Calculations with r2SCAN in the unnamed code determine the share of C replaced by Si at which the lattice parameter a of CN (Pnnm) comes to 3.91 Å, within 0.04 Å. Runs are available only at 0, 25, 50, 75 and 100 %.

Starting at 25 % gives a value of 4.14 Å. The value is above the target. To find the direction, a second run is made at 50 %, giving 4.43 Å. By a straight line through the two latest values, the target lies at about 5 %. At 0 %, the nearest setting, the result is 3.93 Å. This is within the tolerance. The search ends after three runs.